**Adjustment of pressure to set the volume per atom of Al2Ru (I4/mmm)**

Calculations with PET-OMat-S in UPET were used to find the pressure giving Al2Ru (I4/mmm) a volume per atom of 13.3 Å³, within 0.1 Å³. No runs were possible between or beyond the listed settings, which were 0, 5, 10, 15 and 20 GPa.

A first run at 5 GPa gave 13.6 Å³. Because pressure lowers the volume per atom and the value so far was too high, the setting 10 GPa was tried next. It gave 13.3 Å³. This was close enough to 13.3 Å³, and the search was closed after two runs.